The task is to find the biaxial strain in the (001) plane that brings the strain normal to the plane of GeSn2C (P-4m2) to -1.8 %. A deviation of up to 0.2 % is accepted. We use PBE in GPAW. The available settings are -2, -1, +1 and +2 %. No others can be used.

We start at -2 %. The result is 2.0 %. The current result is too high. Because a crystal that is stretched in a plane usually gets thinner across it, the search turned to -1 %, which gave 1.0 %. A straight line through the last two runs reaches the target at about +1.8 %. The nearest available setting is +2 %. It gives -1.9 %. The result lies within the tolerance. No further runs are needed.